Adjustment of pressure to reach a specified mean nearest-neighbour distance for MgTiO3 (R-3)

The pressure at which the mean nearest-neighbour distance of MgTiO3 (R-3) reaches 1.9123 Å, within 0.0010 Å, is determined from rigid-ion Morse calculations performed with LAMMPS 22 Jul 2025. The search was confined to the discrete settings 0, 3, 6 and 9 GPa.

An initial run at 0 GPa yields 1.9290 Å. 6 GPa was tried next, because the value so far was too high and pressure usually brings the atoms closer together. It gave 1.9121 Å. The target of 1.9123 Å is thus met within the tolerance, and no further runs were required. An interpolated setting of about 5.93 GPa is obtained for a value of exactly 1.9123 Å.